This search aimed to find the strain along [001] under uniaxial stress that brings the uniaxial stress of Co7Cu (C2/m) to 1.68 GPa, within 0.20 GPa. All runs used PBEsol in GPAW. Calculations could be set up at -1, -0.5, +0.5 and +1 % and at no other settings.

The search began at -0.5 %. The result was -0.87 GPa.

Because more stretching needs more tensile stress and the last result was too low, the next setting followed directly: +1 %. Its run gave 1.75 GPa.

This was within the tolerance, so the search ended after two runs.